**Locating the biaxial strain in the (001) plane at which Ba2LaCu3O7 (Pmmm) reaches a target mean nearest-neighbour distance**

Using VASP 6.6.1 with r2SCAN, we locate the biaxial strain in the (001) plane at which Ba2LaCu3O7 (Pmmm) reaches a mean nearest-neighbour distance of 2.08 Å to within 0.01 Å. The available settings are limited to -3, -1.5, 0, +1.5 and +3 %.

We start at 0 % and obtain 2.11 Å. The current value is too high. Since stretching a crystal usually moves its atoms apart, the next run uses -3 % and gives 2.06 Å.

A straight line through the last two runs reaches the target at about -1.8 %. The nearest available setting is -1.5 %, which gives 2.08 Å. The result meets the target of 2.08 Å within the tolerance, so the search stops after three runs.